This section traces a search for the thickness of a film with (10-10) faces at which the mean nearest-neighbour distance of W2Mo (CdI2 type) equals 2.6179 Å, within 0.0060 Å, based on PBEsol calculations performed in Quantum ESPRESSO 7.5. It should be kept in mind that the calculations were restricted to 3.9, 7.7, 11.6 and 15.4 Å.

The first run, at 3.9 Å, gives 2.4677 Å. Starting from an end setting, the search obtained a value below the target, so only settings on the opposite side remain under consideration. Of these, 11.6 Å is taken next and gives 2.6215 Å. With the result now inside the tolerance, the search ends. It required two runs in all.